The question is at what biaxial strain in the (0001) plane the volume per atom of ZrHfTiPb3O9 (P3m1) reaches 14.166 Å³, to within 0.030 Å³. It is answered by calculations with revPBE in SIESTA. For reference, the available settings are -1, 0, +1 and +2 %, and no others.

The first run, at 0 %, gives 14.344 Å³.

Current result too high. Physically, stretching a crystal usually gives it more volume. That points towards −1 %, which returns 14.159 Å³. That is within the tolerance of the target, so the search stops here after two runs.